In this example we ask at which biaxial strain in the (001) plane the density of ZrHf3O8 (Amm2) reaches 9.533 g/cm³, within 0.020 g/cm³. We answer the question with calculations using PET-OMat-S+D3(BJ) in UPET. It should be kept in mind that runs are possible at -0.75, 0, +0.75 and +1.5 % and at no other settings.

A first calculation is made at 0 %. The result is 9.412 g/cm³. The value so far is too low. We know that stretching a crystal usually lowers its density, so the next setting to try is -0.75 %. It gives 9.525 g/cm³. This lies within the tolerance, and we stop the search at this point.